Here is the question. At which biaxial strain in the (010) plane does the band gap of MgGeN2 (P2_1/c) reach 2.06 eV, within 0.01 eV? We answer it with PBE calculations in SIESTA. Nothing between the listed points is computed. The available settings are -2, -1, 0, +1 and +2 %.

The first run is at +2 %. It gives 1.98 eV. At the extreme setting used first, the computed value is too low. The remaining settings lie on a single side, and 0 % is taken next. It gives 2.13 eV. Use the last two points for a linear estimate. That gives about +0.9 %. The available setting nearest to it is +1 %, with 2.06 eV. That is close enough to the target. The search took three runs.